The density of Si4GeSnC4 (Imm2) is to be brought to 4.66 g/cm³, within 0.01 g/cm³, by adjusting the biaxial strain in the (001) plane. Each setting is calculated with LDA using SIESTA. Calculations are available only at the following settings: -1, 0, +1 and +2 %.

The first setting tried is 0 %, and the value there is 4.60 g/cm³. As the result to date is too low, and because stretching a crystal usually lowers its density, the search moves to −1 %. This gives 4.66 g/cm³. The result agrees with the target of 4.66 g/cm³ within the tolerance, so the search stops here.